### Screening crystals that contain zinc for a target volume per atom

Out of 14 crystals that contain zinc, the goal is one with a volume per atom of 10.198 Å³, within 0.600 Å³. Candidates are calculated one after another with revPBE in SIESTA 5.4.2.

Here are the candidates with their mean atomic mass, which is known beforehand.

```
candidate,mean atomic mass (u)
Mg5ZnO6 (C2/m),23.57
ZnCuO2 (P-4m2),40.23
Zn3Cd2TeSe4 (Imm2),86.44
ZnCd4O5 (I4/m),59.50
ZnSnN2 (P3m1),53.03
Hf4ZnSn (C2/m),149.68
ZnWO4 (P2/c),52.20
Ti2ZnPt (P4mm),89.05
Zn2Cd4TeS5 (P3m1),72.36
Zn2PbSb (Pm),114.93
ZnRh2O4 (spinel),47.89
Zn6TeS5 (P3m1),56.68
Mg2Zn (P-6m2),38.00
ZnSiP2 (I-42d),38.85
```

Looking at earlier results for crystals that contain zinc, the ones with a higher mean atomic mass mostly show a larger volume per atom, so the mean atomic mass serves as a guide in the choice. For Ti2ZnPt, the first one tried, the volume per atom is 16.000 Å³. We are above the target, so I chose Zn6TeS5, which has a lower mean atomic mass (56.68 u). The calculation gives 22.716 Å³. The result for Zn6TeS5 moved away from the target. The mean atomic mass is a guide here, not the whole story. We are above the target, so I chose Mg5ZnO6, which has a lower mean atomic mass (23.57 u). The calculation gives 10.061 Å³. So this crystal is the one, found after three runs.